For FeNi2Pt (Pmmm), the biaxial strain in the (001) plane is varied until the density of states near the Fermi level is 1.02 states/eV per atom within 0.01 states/eV per atom. Each run is a PBEsol calculation in GPAW 26.7.0. Calculations are available at -0.8, 0, +0.8 and +1.6 % and at no other settings.

A first calculation at +1.6 % yields 1.13 states/eV per atom.

0 % comes next, because the first run, made at an extreme setting, gave too high a value and left settings on one side only. Result: 1.06 states/eV per atom.

By a straight line through the last two points, the target lies at about -0.91 %. The run at -0.8 %, the closest setting available, gives 1.02 states/eV per atom.

Close enough to 1.02 states/eV per atom, and the search stops here.

All runs above, in order of execution:

```
strain (%),DOS within 0.2 eV of the Fermi level (states/eV per atom)
1.6,1.13
0,1.06
-0.8,1.02
```